This section locates, by Tersoff calculations in LAMMPS 22 Jul 2025, the biaxial strain in the (0001) plane for which the density of Si5Ge (P3m1) equals 2.88 g/cm³ within 0.01 g/cm³. Calculations are available only at 0, +0.75, +1.5 and +2.25 %.

The calculation at +1.5 %, the starting point, gives 2.82 g/cm³.

The value so far is too low. Since stretching a crystal usually lowers its density, the next run used +0.75 %, which gave 2.85 g/cm³.

From the last two runs, a linear estimate puts the target at about 0.00 %. The closest available setting is 0 %, which gives 2.89 g/cm³.

This meets the target: at 0 %, the value is 2.89 g/cm³.